**Setting the band gap of CaF2 (fluorite) by varying the share of F replaced by H**

We determine the share of F replaced by H at which CaF2 (fluorite) has a band gap of 6.7 eV. The tolerance is 0.3 eV. Calculations use LDA as implemented in Elk 10.4.9. The geometries come from an earlier relaxation with HSE06. Calculations are available only at 0, 37.5, 50, 87.5 and 100 %.

We begin with 87.5 %, which gives 0.8 eV.
This is below the target. We probe a second setting, 37.5 %, to find the trend. The result is 4.5 eV.
The last two runs define a straight line. This line meets the target at about 8 %. We use 0 %, the nearest available setting, and obtain 6.9 eV.
The target, 6.7 eV, is thus met within the tolerance. In total the search took three runs.